### Density among crystals of two elements

Which of 15 crystals of two elements has a density of 8.9 g/cm³, within 0.7 g/cm³? Candidates are calculated one by one with r2SCAN+SOC in the unnamed code. Mean atomic mass is already known for all candidates:

\begin{tabular}{lr}
\hline
candidate & mean atomic mass (u) \\
\hline
CuPt8 (I4/mmm) & 180 \\
Al2O3 (R3m) & 20 \\
Ag3Pt (I4/mmm) & 130 \\
Al5Ag (P4/mmm) & 40 \\
Cu2Sb (P4/nmm) & 83 \\
ScAs (rock salt) & 60 \\
TaPt4 (I4/m) & 192 \\
AuPt (P4/mmm) & 196 \\
V4C3 (Cmmm) & 34 \\
Au5Sn (R32) & 184 \\
Ba3P (P6\_3/mcm) & 111 \\
AlRu5 (P-62m) & 89 \\
Ta3Mo2 (R-3m) & 147 \\
LiHf2 (I4/mmm) & 121 \\
ZrN (NiAs type) & 53 \\
\hline
\end{tabular}

For crystals of two elements, a higher mean atomic mass has mostly gone with a higher density in earlier results. That trend steers the selection. The first crystal calculated is AlRu5, with a density of 10.8 g/cm³. Result too high. Next candidate ScAs, mean atomic mass 60 u, lower than before. Result 4.9 g/cm³. Straight-line estimate for mean atomic mass: 80 u. Of the remaining crystals, Cu2Sb (83 u) comes closest. Result 8.5 g/cm³. The result is close enough to 8.9 g/cm³, so this crystal is the one. Search finished.